PBEsol calculations in Quantum ESPRESSO 7.5 are used to find at which biaxial strain in the (0001) plane the mean nearest-neighbour distance of AlN (wurtzite) equals 1.8847 Å, within 0.0010 Å. The accessible settings are limited to -0.75, 0, +0.75 and +1.5 %, and no intermediate values can be run.

A first run at +1.5 % yields 1.9090 Å. Physically, stretching a crystal usually moves its atoms apart. The value so far being too high, the next run uses +0.75 % and produces 1.9012 Å. A straight line through the last two runs reaches the target at about -0.84 %. The nearest available setting is -0.75 %, which gives 1.8841 Å. Here the result falls within the tolerance, which concludes the search.